Finding a match in electron affinity among films with (110) faces

Among 8 films with (110) faces, I looked for one with an electron affinity of 4.9 eV, give or take 0.1 eV. Each candidate was calculated separately with r2SCAN in VASP 6.6.1.

Earlier calculations give the following band gap for the candidates:

| candidate | crystal structure | film | band gap (eV) |
|---|---|---|---|
| GaSb(110) | zinc blende | 11.0 Å | 0.679 |
| MgZn4O5(110) | I4/mmm | 4.3 Å | 1.596 |
| GaCuTe2(110) | I-42d | 8.5 Å | 1.119 |
| Al2AsP(110) | Pmn2_1 | 13.6 Å | 1.945 |
| BAs(110) | zinc blende | 11.8 Å | 0.428 |
| SiC(110) | zinc blende | 9.2 Å, H-capped | 2.414 |
| AlN(110) | zinc blende | 12.4 Å | 3.251 |
| GaAs(110) | zinc blende | 18.4 Å | 1.156 |

For films with (110) faces, earlier results suggest that those with a larger band gap mostly have a smaller electron affinity. That helps narrow down which candidate to try.

1. First up: AlN(110), with an electron affinity of 2.6 eV.
2. Too low. Moving to a smaller band gap, the next candidate is BAs(110) (0.428 eV), which gives 4.9 eV.

It's within the tolerance, so this is the one. Total: two runs.